Let's find, for AuPd2 (Cmcm), the pressure at which the density is 15.4 g/cm³, allowing 0.1 g/cm³ either way. The calculations are done with PBEsol in VASP 6.6.1. The runs available to us cover 0, 2, 4 and 8 GPa, and nothing in between.

Our first run is at 0 GPa, and it returns 14.8 g/cm³. Here is the reasoning. The value is too low, and pressure raises the density. Following that, we pick 4 GPa and get 15.1 g/cm³.

Drawing a straight line through these two points, the target falls at roughly 8.0 GPa. We go to 8 GPa, the closest setting we can use, and get 15.4 g/cm³. Here the result is inside the tolerance, and the search is done after three runs.